In this example, the question is at which strain along [001] under uniaxial stress the density of Si8GeC7 (Pm) reaches 3.518 g/cm³, within 0.006 g/cm³. To answer it, we run calculations with PET-OMAD-S in UPET. Keep in mind that runs can only be done at the following settings: -2.4, -1.2, 0, +1.2 and +2.4 %.

As a first run, we take 0 %. This gives 3.478 g/cm³. So far the value is too low. Since stretching a crystal usually lowers its density, the next setting should lie on the side this points to, so we try −2.4 %. It gives 3.533 g/cm³. Using a straight line through the two latest results, the estimate is about −1.7 %. The closest setting we can use is −1.2 %, and it yields 3.505 g/cm³. Here no available setting hits the target. Between −2.4 % and −1.2 %, two neighbours, the results fall on either side of 3.518 g/cm³, and both miss the tolerance. The nearest result comes from −1.2 %: 3.505 g/cm³. A straight-line estimate puts the target at about −1.8 %.

All of the runs discussed so far are collected in the following table, from first to last.

```
strain (%)  density (g/cm³)
0                     3.478
−2.4                  3.533
−1.2                  3.505
```